Question: which of 12 crystals that contain phosphorus has a mean nearest-neighbour distance of 2.4773 Å, within 0.0300 Å? Mean nearest-neighbour distance was calculated one candidate at a time with PET-OMat-S in UPET.

For guidance, the known mean atomic mass of every candidate is listed below.

```json
[
  {"candidate": "In5Sb2As2P", "structure": "Cm", "mean atomic mass (u)": 99.84},
  {"candidate": "AlGaAuP3", "structure": "P3m1", "mean atomic mass (u)": 64.43},
  {"candidate": "Ga4InAs2P3", "structure": "R3m", "mean atomic mass (u)": 63.65},
  {"candidate": "Li2Ta2P3Cl3", "structure": "Amm2", "mean atomic mass (u)": 57.51},
  {"candidate": "AlIn3P4", "structure": "Pmm2", "mean atomic mass (u)": 61.92},
  {"candidate": "Li14P2N6O3", "structure": "P-3", "mean atomic mass (u)": 11.65},
  {"candidate": "LaAl2P", "structure": "P6_222", "mean atomic mass (u)": 55.96},
  {"candidate": "Al3AsP2", "structure": "Cc", "mean atomic mass (u)": 36.30},
  {"candidate": "GaB4PN4", "structure": "R3m", "mean atomic mass (u)": 20.00},
  {"candidate": "ZnPtP2", "structure": "R3m", "mean atomic mass (u)": 80.60},
  {"candidate": "AlGa2P3", "structure": "Cm", "mean atomic mass (u)": 43.23},
  {"candidate": "LaPd2P2", "structure": "I4/mmm", "mean atomic mass (u)": 82.74}
]
```

Among crystals that contain phosphorus, a higher mean atomic mass has mostly gone with a larger mean nearest-neighbour distance in earlier results, so the search uses that. Starting with Li14P2N6O3, the mean nearest-neighbour distance comes out as 1.8670 Å. That is below target. Next is AlIn3P4, with a higher mean atomic mass of 61.92 u. Result: 2.4779 Å. This crystal meets the target within the tolerance. Total: two runs.